# Screening point defects in crystals that contain molybdenum for a target change in volume per atom

Using UPET with PET-OMat-S+D3(BJ), the workflow calculates the change in volume per atom of 11 point defects in crystals that contain molybdenum one by one until it finds a value of 1.5 %, within 0.1 %.

Earlier calculations already provide the distance to the site's neighbours for every candidate, and these values are collected in the following table.

| candidate | crystal structure | defect | mean distance to neighbours (Å) |
|---|---|---|---|
| Rb2AgMoCl6 | Fm-3m | S-doped, cell of 30 atoms | 2.34 |
| WMo3TeSe7 | Cm | As-doped, cell of 24 atoms | 2.57 |
| MoSeS | P-6m2 | Sc-doped, cell of 24 atoms | 2.50 |
| W3MoSe6S2 | Pm | As-doped, cell of 24 atoms | 2.57 |
| Mo2SeS3 | P3m1 | 8.33% Sb | 2.74 |
| Mo2Se3S | P3m1 | Br-doped, cell of 24 atoms | 2.59 |
| Mo4SeS7 | P3m1 | Re-doped, cell of 48 atoms | 2.45 |
| CaMoO4 | I4_1/a | W-doped, cell of 48 atoms | 1.83 |
| Mo2TeSe2S | P3m1 | Br-doped, +1.5% biaxial strain in the (0001) plane, cell of 24 atoms | 2.60 |
| WMo3Se2S6 | P3m1 | 16.7% N | 2.00 |
| W2Mo2Se3S5 | P3m1 | Sb-doped, cell of 36 atoms | 2.61 |

Earlier results for point defects in crystals that contain molybdenum indicate that a larger distance to the site's neighbours mostly goes with a larger change in volume per atom, and the workflow uses this to choose among the candidates. Beginning with As-doped W3MoSe6S2, the workflow obtains a change in volume per atom of −0.3 %. With the last result too low, Mo2SeS3 with 8.33% Sb is chosen next for its larger distance to the site's neighbours of 2.74 Å. Its calculation gives 1.5 %. This crystal is therefore the one the search was looking for, and the search ends after two runs.